### Crystals that contain tin: search for a given Debye temperature

Goal: find among 14 crystals that contain tin a crystal whose Debye temperature is 380.7 K, within 10.0 K. Each candidate was calculated separately with MACE-MPA-0 in MACE.

From earlier calculations we had the following values of volume per atom for the candidates.

| candidate | structure | volume per atom (Å³) |
|---|---|---|
| MnSnPN | P3m1 | 16.8 |
| GeSnPb2Se4 | P4/mmm | 27.9 |
| Zn4SiSnO8 | I-4 | 12.9 |
| Ge3SnTeSe3 | P4/mmm | 25.1 |
| BeAg2SnSe4 | I-4 | 25.0 |
| AlGaCd3SnO8 | Cm | 13.0 |
| Si6GeSn2C3 | Cm | 17.3 |
| Zr2Hf2SnO10 | R-3m | 11.2 |
| SnS2 | I-42d | 29.7 |
| Na2SnBi5 | I4/mmm | 30.1 |
| TiCd2SnO6 | R3 | 12.9 |
| MnPtSn | P4_2/mmc | 20.6 |
| In2Ni3Sn | P6/mmm | 17.5 |
| CoNi6Sn | P4/mmm | 11.9 |

Earlier results for crystals that contain tin showed that those with a larger volume per atom mostly have a lower Debye temperature. This guided the choice of candidates.

The first candidate was Na2SnBi5, and its Debye temperature came out as 131.9 K. This was too low, so a crystal with a smaller volume per atom came next: AlGaCd3SnO8, whose volume per atom is 13.0 Å³. It gave 352.6 K. The value was below the target. We moved to a smaller volume per atom and took Zr2Hf2SnO10 (11.2 Å³), which gave 508.9 K. Since the result was too high, we chose Zn4SiSnO8, with a larger volume per atom (12.9 Å³). Its result was 373.3 K. This crystal met 380.7 K, which ended the search after four runs.